The task is to find the biaxial strain in the (0001) plane at which the density of MoSe2 (P6_3/mmc) reaches 7.353 g/cm³, within 0.020 g/cm³. We answer this with LDA calculations in CP2K. Only the settings -3, -2, -1 and 0 % can be used for runs.

We start at 0 % and obtain 7.141 g/cm³.

So far the result is too low, and stretching a crystal usually lowers its density. The search therefore moves to −2 %, on the side that corrects this, and obtains 7.354 g/cm³.

With that, the target is reached within the tolerance and the workflow stops.

Interpolating between the runs, the value would be exactly 7.353 g/cm³ at about −1.99 %.